The band gap of Si3Ge3N8 (Pm) should come to 3.401 eV, within 0.020 eV. The question is which biaxial strain in the (100) plane achieves this. Runs with PBE+D3(BJ) in CP2K 2026.2 are used to find out. The crystal structures were relaxed beforehand with PBE. The search is limited to -1.5, -0.75, 0, +0.75 and +1.5 %. Runs cannot be made at any other setting.

The opening run uses 0 %. It yields 3.229 eV.

The value is below the target. One run does not show which way to go. So a second run is made at -0.75 %, giving 3.330 eV.

A straight line through the last two runs reaches the target at about -1.28 %. The nearest available setting is -1.5 %. It gives 3.404 eV.

The result meets the target of 3.401 eV within the tolerance. The search stops after three runs.